Finding one of the crystals of three elements with the wanted Debye temperature

Which of 10 crystals of three elements has a Debye temperature of 555.3 K, within 20.0 K? To answer this, we calculated the Debye temperature of the candidates one at a time, with PET-MAD-S 1.6 in UPET 0.3.1.

The table below lists the volume per atom of the candidates, taken from calculations carried out earlier.

| candidate | volume per atom (Å³) |
|---|---|
| TiWGe2 (P4mm) | 15.5 |
| GaIn2N3 (P3m1) | 14.2 |
| W2Si3Ge (P4mm) | 13.8 |
| Na2CdGe (F-43m) | 21.2 |
| MgZnSe2 (P-6m2) | 23.4 |
| InAlN2 (R3m) | 12.9 |
| Ta6CN2 (P312) | 13.5 |
| Zr4Hf3N7 (Immm) | 11.9 |
| NbVC2 (P4/mmm) | 10.3 |
| Sc5InN6 (P2/m) | 11.5 |

For crystals of three elements, previous results indicate that the Debye temperature tends to be lower where the volume per atom is larger, and the choice of the next candidate followed this trend.

We began with Na2CdGe and obtained a Debye temperature of 238.0 K. With the value below the target, we moved to W2Si3Ge, whose volume per atom of 13.8 Å³ is smaller, and found 542.8 K. The search therefore stopped with this crystal as the one being looked for.